Finding the biaxial strain in the (0001) plane that gives MgCdTe2 (P3m1) a chosen minimum direct gap

The question is which biaxial strain in the (0001) plane gives MgCdTe2 (P3m1) a minimum direct gap of 1.268 eV, with a tolerance of 0.005 eV. Runs with WC in Quantum ESPRESSO settle it. All structures enter these calculations after a prior relaxation with PBEsol. The calculations cover only the settings -1.5, -0.75, 0, +0.75 and +1.5 %.

We begin at +1.5 % and obtain 1.185 eV. The search begins at one end of the available settings. The result lies below the target, which points the search inward. The run with 0 % follows and gives 1.270 eV. The result is close enough to the target of 1.268 eV, so no further run is needed.